### Searching crystals of space group R3m for a target minimum direct gap

Which of 9 crystals of space group R3m has a minimum direct gap of 0.575 eV, within 0.040 eV? Each candidate is calculated in turn. The calculations use PBE+D3(BJ) in Quantum ESPRESSO 7.5. Each candidate already has a calculated mean nearest-neighbour distance. The values are as follows.

| candidate | mean nearest-neighbour distance (Å) |
|---|---|
| GeSnP2 | 2.40 |
| InBi2SbSe6 | 2.83 |
| Bi2Sb2Se3S3 | 2.79 |
| CuBiAsCl | 2.45 |
| AlBAs2 | 2.18 |
| Ga4TeSeS2 | 2.44 |
| KS3Cl | 2.45 |
| GaBSbP | 2.14 |
| LiAsO3 | 1.72 |

Among crystals of space group R3m, a larger mean nearest-neighbour distance mostly goes with a smaller minimum direct gap. Earlier results show this. The choice of candidate follows from it.

The opening candidate is Ga4TeSeS2, with a result of 0.350 eV. The result is too low. Next comes AlBAs2, with a smaller mean nearest-neighbour distance of 2.18 Å. Its value is 0.570 eV. That is the crystal looked for. No further candidates are needed.